Using PBE in SIESTA 5.4.2, we look for the biaxial strain in the (001) plane at which the mean nearest-neighbour distance of PdIrSi2 (Pmn2_1) comes to 2.4090 Å, with a tolerance of 0.0010 Å. Our runs are limited to the settings -3, -1.5, 0, +1.5 and +3 %.

The search starts at -3 %, where the result is 2.4044 Å. So far the result is too low. We know that stretching a crystal usually moves its atoms apart. This points to -1.5 %, which yields 2.4091 Å. Since the value is within the tolerance, the search ends.